This memo reports a search for the biaxial strain in the (001) plane at which TlPbI3 (Cmcm) has a band gap of 2.525 eV, to within 0.007 eV. All runs use LAK in VASP. Before these calculations, all structures were relaxed using r2SCAN. Only the following settings can be checked: 0, +1.2, +2.4 and +3.6 %.

Run 1 was made at +2.4 % and gave 2.569 eV.

Too high. With only one point the direction is unclear, so 0 % was tried next, giving 2.660 eV.

The next setting comes from a straight line through the last two runs, which hits the target at roughly +3.6 %. Nearest available is +3.6 %, with 2.523 eV.

Since this is within tolerance, the search ends after three runs.

For reference, the runs are tabulated here in the sequence in which they were carried out.

```
strain (%)  band gap (eV)
2.4                 2.569
0                   2.660
3.6                 2.523
```